You vary the pressure for Sc (hcp) until its lattice parameter a comes to 3.2817 Å within 0.0040 Å. The calculations run in SIESTA with PW91. For this task, you pick your runs from 0, 1.5, 3 and 4.5 GPa and from nothing else.

Run one uses 0 GPa and returns 3.3076 Å. The current value is too high. From physics we know that pressure usually shortens the lattice parameters, so 3 GPa is the sensible next choice. It yields 3.2565 Å. A straight line through the two latest points meets the target at roughly 1.5 GPa. At 1.5 GPa, the nearest setting, the result is 3.2814 Å. The value is within the tolerance, and the search ends after three runs.